At what strain along [1-100] under uniaxial stress does As (R-3m) reach a volume per atom of 21.030 Å³, within 0.010 Å³? Calculations with PBE+D3(BJ) in GPAW can answer that, as follows. Only the following settings can be run: -2.4, -1.2, 0, +1.2 and +2.4 %.

The first run, at 0 %, gives 20.897 Å³. So far the result is too low, and because stretching a crystal usually gives it more volume, the search moves to +2.4 %. That run gives 21.065 Å³. The results at 0 % and +2.4 % bracket the target. A run at +1.2 %, in between, gives 20.992 Å³. The neighbouring settings +1.2 % and +2.4 % give results on either side of 21.030 Å³, but both miss the tolerance, and there is nothing in between to try. The better of the two is +2.4 %, with 21.065 Å³. Linear interpolation between them suggests the target would be reached at about +1.8 %.